Search among films that contain zinc for a target ionisation energy

Starting from 8 films that contain zinc, candidates were calculated one by one with vdW-DF-cx in SIESTA to find one with an ionisation energy of 5.88 eV, within 0.06 eV. Relaxed structures were taken from prior PBEsol calculations. The band gap of each candidate was known from earlier calculations and is listed below.

| candidate | crystal structure | film | band gap (eV) |
|---|---|---|---|
| MgZnSe2(10-10) | P6_3mc | 3.5 Å | 2.864 |
| Zn4CdSe5(100) | I-4m2 | 8.1 Å | 1.962 |
| ZnGeN2(010) | Pna2_1 | 12.8 Å | 1.739 |
| MgZn2CdS4(11-20) | R3m | 5.9 Å | 2.716 |
| Zn3Hg2SeS4(010) | Imm2 | 7.9 Å | 1.218 |
| MgZnO2(010) | C2/m | 7.5 Å | 0.949 |
| MgZn3O4(010) | Cm | 4.9 Å | 2.087 |
| NaZnAs(100) | P4/nmm | 8.2 Å | 0.412 |

For films that contain zinc, earlier results indicated that the ionisation energy is mostly higher where the band gap is larger. This was used to pick candidates.

The search began with Zn4CdSe5(100), whose ionisation energy came out as 5.64 eV. The value fell short of the target, so the search moved to a larger band gap, taking MgZn3O4(010) (2.087 eV). It gave 5.80 eV. To raise the value, a larger band gap was needed. MgZn2CdS4(11-20), with a band gap of 2.716 eV, came next and gave 5.92 eV. The search ended here, since this crystal was the one being looked for.